For BaO2 (I4/mmm), the aim is a volume per atom of 15.8 Å³, within 0.1 Å³, and the pressure needed for it is sought through calculations with PET-OMat-S+D3(BJ) in UPET. Runs could be performed at 0, 2.5, 5, 7.5 and 10 GPa and at no other settings.

A first calculation at 2.5 GPa gives 16.3 Å³. Here the value was too high, and pressure lowers the volume per atom. The next setting chosen on that basis was 5 GPa, giving 15.9 Å³. With 15.9 Å³ at 5 GPa, the search ends after two runs.